## Notes on pressure and the target maximum zone-centre phonon frequency without LO shift of GeSn (zinc blende)

Goal for GeSn (zinc blende): find the pressure that gives a maximum zone-centre phonon frequency without LO shift of 246 cm⁻¹, to within 2 cm⁻¹. Runs are done in tblite 0.8.0 at the GFN1-xTB level. We can set up runs at 0, 1.5, 3, 4.5 and 6 GPa and at no other setting.

First run at 0 GPa: 229 cm⁻¹. With the first run at the end of the range and the result too low, the search can only go one way. 3 GPa comes next and gives 245 cm⁻¹. Close enough to 246 cm⁻¹. Stopped after two runs.